This section describes a search among 11 crystals that contain silver for one whose formation energy equals -0.42 eV/atom, within 0.05 eV/atom. Each candidate is calculated individually with MACE-MPA-0+D3(BJ) in MACE 0.3.16.

For all candidates, the volume per atom has already been calculated. The values are collected below.

| candidate | volume per atom (Å³) |
|---|---|
| AgCl (Cmcm) | 20.146 |
| NbAgS3 (R3c) | 19.742 |
| AlCd2AgTe4 (I-42m) | 32.598 |
| MgAg2GeS4 (Aem2) | 22.027 |
| GaAgSe2 (I-42d) | 24.661 |
| Ta2AgBiO7 (P4/mmm) | 14.848 |
| Li2AgCl3 (Immm) | 18.177 |
| Ag2O (Pn-3m) | 18.062 |
| AlAgS2 (P3m1) | 18.069 |
| ScAgPt3O8 (R3m) | 12.495 |
| Ag2TeO3 (Pma2) | 14.903 |

The selection of candidates is guided by earlier results for crystals that contain silver, in which a larger volume per atom mostly goes with a higher formation energy.

MgAg2GeS4 is taken as the first candidate. The calculated formation energy is -0.59 eV/atom. The value lies below the target. The search therefore moves to GaAgSe2, whose volume per atom of 24.661 Å³ is larger, and obtains -0.44 eV/atom. This crystal is therefore the one sought, and the search ends after two runs.